Finding the pressure that gives PbTiO3 (P4mm) a chosen volume per atom

The aim here is to find the pressure at which the volume per atom of PbTiO3 (P4mm) comes to 11.65 Å³, within 0.06 Å³. Each step is a PBEsol calculation run in Quantum ESPRESSO. Calculations are available only at 0, 4, 8 and 12 GPa, so the answer has to be one of these settings.

The search opens with a run at 0 GPa, which gives 12.53 Å³. At present the result is too high. We know that pressure lowers the volume per atom, and this points towards 4 GPa. That setting gives 11.96 Å³. A straight line through the last two runs reaches the target at about 6.2 GPa. The nearest available setting is 8 GPa, which gives 11.65 Å³. This lies within the tolerance, so 11.65 Å³ counts as reached after three runs in total.